The aim is a mean nearest-neighbour distance of 2.3562 Å for ZrHfCo4Si4 (Cmmm), within 0.0020 Å. The biaxial strain in the (001) plane required is searched for with PBEsol in VASP 6.6.1. No settings other than -1.5, 0, +1.5 and +3 % were considered in the runs.

At −1.5 %, the first run yields 2.3255 Å.

It is known that stretching a crystal usually moves its atoms apart. As the current value is too low, 0 % is run next and gives 2.3457 Å.

Since the last step fell short, the setting is moved further in the same direction, to +1.5 %. This yields 2.3554 Å.

The target is thus met within the tolerance after three runs.